### Searching crystals with the bcc structure for a target elastic constant C11

This record asks which of 9 crystals with the bcc structure has an elastic constant C11 of 292 GPa, to within 10 GPa. The elastic constant C11 is calculated for one candidate at a time with PBEsol in VASP 6.6.1. The table below lists the mean nearest-neighbour distance of each candidate, taken from earlier calculations.

```
candidate  mean nearest-neighbour distance (Å)
Au                                      2.8060
Ca                                      3.7433
Cu                                      2.4551
Cs                                      5.2031
K                                       4.5161
Sc                                      3.1418
Ba                                      4.2270
V                                       2.5624
Mo                                      2.7124
```

Earlier work on crystals with the bcc structure suggests that their mean nearest-neighbour distances and elastic constants C11 mostly move in opposite directions, a larger mean nearest-neighbour distance going with a lower elastic constant C11. That guided the selection here.

A first calculation for Ba returns 13 GPa.

With the result too low, the next choice is V, which has a smaller mean nearest-neighbour distance (2.5624 Å). The calculation gives 291 GPa.

The search ends with this crystal, whose result is within the tolerance.